### Which of the crystals of space group P4/m that contain oxygen has the wanted volume per atom

Among 11 crystals of space group P4/m that contain oxygen, which one has a volume per atom of 13.17 Å³, within 0.09 Å³? To answer this, we calculate the volume per atom with PBEsol in VASP 6.6.1, one candidate after another.

The mean atomic mass requires no new calculation. The table shows it for every candidate.

```
candidate,mean atomic mass (u)
Li2VBiO6,36.98
Sr2TiSnO6,43.78
Sr2ZrHfO6,54.09
Sr2ZrNbO6,45.54
Sr4Zr2HfTiO12,47.56
HfTiPb2O6,73.68
Li2BiAsO6,39.38
Sr2HfSnO6,56.84
Sr2HfNbO6,54.26
Li2BiSbO6,44.06
Sr2ZrSnO6,48.12
```

Earlier results suggest a rule that holds for crystals of space group P4/m that contain oxygen. Where the mean atomic mass is higher, the volume per atom is mostly larger as well. We follow this rule in choosing candidates. A first calculation, for Li2BiSbO6, gives a volume per atom of 12.06 Å³. The value is too low. A higher mean atomic mass is called for, so Sr2HfSnO6 comes next (56.84 u). The result is 13.39 Å³. Drawing a straight line through the last two points, we expect the target at a mean atomic mass of roughly 54.73 u. We take Sr2HfNbO6 (54.26 u), the nearest remaining. The result is 13.16 Å³. With this result the target is met. The search ends here.